A search is made among 15 crystals of space group R3 for a bulk modulus of 109 GPa, within 7 GPa. One candidate at a time is calculated, with PET-MAD-S 1.6 in UPET 0.3.1.

Values of mean nearest-neighbour distance from earlier calculations are given for each candidate in the table below.

```
candidate    mean nearest-neighbour distance (Å)
NaLiTaVO6                                   1.88
Ta3W4                                       2.75
LuAlGa2S6                                   2.41
Ag3SCl                                      2.54
K6NbAsSe8                                   2.72
GaIn2BiO6                                   2.07
Si12GeC3                                    1.99
Ru4SiPb3                                    2.51
K6NbVSe8                                    2.70
Pd4Sb4Te3Se                                 2.70
Pt4Bi7Sb                                    2.77
AlGaIn2O6                                   1.97
Ag3SBr                                      2.58
Si3Pb3N8                                    1.83
K6TaNbSe8                                   2.75
```

The choice was guided by earlier results for crystals of space group R3: where the mean nearest-neighbour distance is larger, the bulk modulus is mostly lower.

1. The search starts with Ag3SCl, for which a bulk modulus of 41 GPa is obtained.
2. Below target, so the next candidate has a smaller mean nearest-neighbour distance: Si12GeC3 at 1.99 Å, giving 115 GPa.

This crystal meets the target. The search was completed in two runs.